Which of 12 crystals of space group I-4m2 that contain selenium has a maximum zone-centre phonon frequency without LO shift of 198.3 cm⁻¹, to within 10.0 cm⁻¹? The maximum zone-centre phonon frequency without LO shift is calculated with PBEsol in VASP, one candidate at a time. Each candidate has a known volume per atom from earlier calculations. They are as follows.

```json
[
  {"candidate": "Hg3SeS2", "volume per atom (Å³)": 26.654},
  {"candidate": "Cd3TeSe2", "volume per atom (Å³)": 30.155},
  {"candidate": "Cd2HgSe2S", "volume per atom (Å³)": 27.302},
  {"candidate": "Cd3SeS2", "volume per atom (Å³)": 25.907},
  {"candidate": "Zn3SeS2", "volume per atom (Å³)": 20.254},
  {"candidate": "Be4CdSe5", "volume per atom (Å³)": 18.863},
  {"candidate": "ZrHfSi2Se8", "volume per atom (Å³)": 24.251},
  {"candidate": "ZrHfSe4", "volume per atom (Å³)": 25.301},
  {"candidate": "Hg3Te2Se", "volume per atom (Å³)": 32.681},
  {"candidate": "Cd4HgSe5", "volume per atom (Å³)": 28.404},
  {"candidate": "Hg2PbSeS2", "volume per atom (Å³)": 29.583},
  {"candidate": "Hg5SeS4", "volume per atom (Å³)": 26.199}
]
```

Earlier results for crystals of space group I-4m2 that contain selenium show that those with a larger volume per atom mostly have a lower maximum zone-centre phonon frequency without LO shift. This guides the choice here, though the rule is drawn from crystals of space group I-4m2 that contain selenium only.

Starting with Cd3SeS2, the result is 279.9 cm⁻¹.

Above the target, so the search moves to a larger volume per atom. Cd4HgSe5, with 28.404 Å³, gives 194.1 cm⁻¹.

This is the crystal in question, and the search ends.